Here the task is to find, among 12 crystals of four elements, a crystal whose shear modulus is 113.99 GPa, with a tolerance of 4.00 GPa. Each candidate is calculated separately with PBE, running the unnamed code.

From earlier calculations I already know the volume per atom of each candidate:

| candidate | volume per atom (Å³) |
|---|---|
| ScGaIn2O6 (P-6m2) | 12.6 |
| GaAuAsCl (I2_12_12_1) | 27.9 |
| ScAlIn2N4 (P2/m) | 11.5 |
| Ti2NbRu4Mo (Pmmm) | 15.0 |
| AlGaWO6 (P-42_1m) | 10.3 |
| Al2Ga3As4P (R3m) | 23.0 |
| Ba2ZrHfO6 (P4/mmm) | 15.0 |
| ScZnGaO4 (Imma) | 11.5 |
| Sn4Te2SeS5 (Cm) | 27.6 |
| CdSn2Te2Se (P3m1) | 29.7 |
| MgPb2Te2Se (P-3m1) | 30.7 |
| AlGaAg2S4 (I-4) | 21.9 |

I rely on a pattern seen earlier for crystals of four elements: those with a larger volume per atom mostly show a lower shear modulus.

The first candidate is ScGaIn2O6. It gives 64.30 GPa. Too low, then. I move to AlGaWO6, whose volume per atom is smaller at 10.3 Å³, and get 111.99 GPa. That meets the target 113.99 GPa within the tolerance, so the search ends with this crystal.